Among 12 crystals of the WC type, one with a shear modulus of 91.3 GPa, within 9.0 GPa, is sought. Calculations use r2SCAN in VASP, one candidate per run. Earlier calculations give the mean nearest-neighbour distance for each candidate:

| candidate | mean nearest-neighbour distance (Å) |
|---|---|
| MoC | 2.1957 |
| WN | 2.1888 |
| CdAg | 2.9414 |
| TiSe | 2.6008 |
| TaN | 2.2291 |
| VN | 2.0579 |
| TaP | 2.5332 |
| HfSe | 2.7117 |
| NbN | 2.2460 |
| CdAu | 2.8954 |
| ZrSe | 2.7498 |
| NbP | 2.5427 |

For crystals of the WC type, earlier results link a larger mean nearest-neighbour distance to a lower shear modulus in most cases. This trend guides which candidate comes next.

1. The search starts with NbN: shear modulus is 226.9 GPa.
2. HfSe follows, chosen for its larger mean nearest-neighbour distance of 2.7117 Å. Result: 84.3 GPa.

The target is met within the tolerance, and this crystal ends the search.